Question: at which share of Sb replaced by As does the density of Al4BiSb3 (P-4m2) reach 4.559 g/cm³, within 0.008 g/cm³? Answered by calculations with PBE in VASP 6.6.1. Given: calculations can be carried out at 0, 33.3, 50, 83.3 and 100 % and at no intermediate or further setting.

First result, at 0 %, is 4.574 g/cm³. Since the first run already sat at an end of the range and came out too high, every remaining candidate lies on one side of it. Next: 50 %. Result: 4.499 g/cm³. Since the target falls between the results at 0 % and 50 %, the next run is at 33.3 %, which lies between them. Result: 4.533 g/cm³. No setting meets the target. The neighbouring settings 0 % and 33.3 % give results on either side of 4.559 g/cm³, but neither lies within the tolerance. The closer is 0 %, with 4.574 g/cm³. Linear interpolation between the two results reaches the target at about 12 %.

All runs described above are listed below in the order in which they were made.

\begin{tabular}{lr}
\hline
share replaced (\%) & density (g/cm³) \\
\hline
0 & 4.574 \\
50 & 4.499 \\
33.3 & 4.533 \\
\hline
\end{tabular}